The task is to find the share of F replaced by H at which CdF2 (fluorite) has a lattice parameter a of 5.1939 Å, to within 0.0100 Å. The calculations use PET-MAD-S 1.6 in UPET 0.3.1. Only the following settings are available for runs: 0, 25, 62.5, 75 and 100 %.

The run at 25 % comes first and gives 5.3452 Å.

This is too high, and one run cannot tell us which way to go. A second run at 0 % gives 5.3826 Å.

We moved away from the target, so the next run is at 62.5 %, on the opposite side. It gives 5.2245 Å.

From a straight line through the last two points we estimate 75 %. The closest setting available is 75 %, giving 5.1917 Å.

That is within the tolerance, and the search is complete.

The runs discussed so far are summarised below, in the sequence in which they were performed.

```
share replaced (%),a (Å)
25,5.3452
0,5.3826
62.5,5.2245
75,5.1917
```